### Adjusting the biaxial strain in the (11-20) plane to set the volume per atom of NiAuPdSn (P3m1)

The aim was to find the biaxial strain in the (11-20) plane that brings the volume per atom of NiAuPdSn (P3m1) to 18.46 Å³, within a tolerance of 0.02 Å³, on the basis of PBE calculations carried out in SIESTA 5.4.2. Runs can be carried out only at -3, -2, -1 and 0 %, with no intermediate settings.

The first run, at 0 %, gives 18.75 Å³.

It is known that stretching a crystal usually gives it more volume. As the value reached so far is too high, the search moves to the side this points to, where -2 % gives 18.56 Å³.

A straight line through the last two runs reaches the target at about -3.1 %. The nearest available setting is -3 %, which gives 18.45 Å³.

This value is within the tolerance, so the search ends after three runs.

The table below lists all of the runs described above, in the order in which they were carried out.

```
strain (%),volume per atom (Å³)
0,18.75
-2,18.56
-3,18.45
```